### The shortest interatomic distance of TlBr (CsCl type) as a function of shear strain ε_xy

At which shear strain ε_xy does TlBr (CsCl type) reach a shortest interatomic distance of 3.385 Å, within 0.002 Å? We answer this with PBEsol calculations in the unnamed code. Only the settings 0, +0.29, +0.57, +0.86, +1.14, +1.43, +1.71 and +2 % are available for runs.

Starting at 0 %, the calculation yields 3.390 Å.

Since the opening run used a limiting setting and its value was too high, only one side is left to try. Running +0.57 % next gives 3.377 Å.

Next, a linear estimate: about +0.22 %. The nearest available setting is +0.29 %, and it gives 3.384 Å.

That is close enough to the target of 3.385 Å, and the search stops here.